To find the pressure giving Cu2IrReN6 (R-3) a volume per atom of 9.854 Å³ (tolerance 0.030 Å³), a series of PBEsol calculations was carried out in VASP. Runs can be carried out at 0, 4, 8, 12 and 16 GPa, and nowhere in between.

The first run, at 0 GPa, gives 10.154 Å³.

At this stage the result is too high. It is known that pressure lowers the volume per atom, so the search moved to 4 GPa, which gave 10.000 Å³.

The last two runs, joined by a straight line, reach the target at approximately 7.8 GPa. The next run is therefore at 8 GPa, which gives 9.857 Å³.

As this is within the tolerance around the target, the search ends.